**Which strain along [1-100] under uniaxial stress gives Fe2TeSe (P-6m2) the volume per atom we want**

What strain along [1-100] under uniaxial stress puts the volume per atom of Fe2TeSe (P-6m2) at 17.04 Å³? Within 0.02 Å³ is good enough. We try settings one by one with SevenNet-l3i5 in SevenNet. The choices are -3, -1.5, 0, +1.5 and +3 %. Those are the only settings we can run.

Start with 0 %. It comes out at 16.88 Å³. Right now we are too low. Here is the physics: stretching a crystal usually gives it more volume. That points to +1.5 %. The result is 16.96 Å³. The straight line through the last two results reaches the target near +3.0 %. So next is +3 %, the closest we have. That gives 17.04 Å³. That is within the tolerance. We stop here.